Here we search for the pressure that brings the density of Zn4TeSe3 (P-43m) to 5.54 g/cm³ within 0.03 g/cm³, using PBE in VASP. The available settings are 0, 2, 4 and 8 GPa, and no others can be used for a run.

The starting run at 0 GPa comes out at 5.19 g/cm³. So far the result is too low. We know that pressure raises the density, and this tells us which side to move to. The next setting is 4 GPa, and it gives 5.54 g/cm³. That is within the tolerance, and the search ends here.